## Matching a desired effective hole mass among crystals of three elements

The task is to pick out, among 10 crystals of three elements, one with an effective hole mass of 0.41 mₑ, within 0.02 mₑ. Each candidate is calculated in turn with r2SCAN+D3(BJ) in GPAW 26.7.0. The table below gathers the minimum direct gap of each candidate, taken from earlier calculations.

| candidate | minimum direct gap (eV) |
|---|---|
| ZrHfSe4 (P2/c) | 0.9 |
| WMoSe4 (Pmma) | 1.3 |
| W3Se2S4 (Cm) | 1.6 |
| KGeI3 (cubic perovskite) | 0.4 |
| PtSnS4 (P2/m) | 1.6 |
| ZnSnO2 (P4/nmm) | 1.6 |
| NbCl3O (P4_2/mnm) | 2.8 |
| WSeS (P6_3mc) | 1.8 |
| ZnBeS2 (P3m1) | 3.9 |
| Al2GeSe (I-42d) | 1.7 |

For crystals of three elements, previous calculations show that those with a larger minimum direct gap usually also have a larger effective hole mass, and the search makes use of this trend. The first candidate is W3Se2S4, and its effective hole mass comes out at 0.70 mₑ. That is too high, so the next candidate should have a smaller minimum direct gap: ZrHfSe4, with 0.9 eV. It gives 0.54 mₑ. Since the value is above the target, the search moves to a crystal with a smaller minimum direct gap, namely KGeI3 (0.4 eV), which gives 0.04 mₑ. The search closes here with nothing found. The results so far, read together with the rule that guided each choice, place the wanted minimum direct gap between 0.4 eV and 0.9 eV. No candidate left to try lies in that range, and the closest any result came was ZrHfSe4's 0.54 mₑ.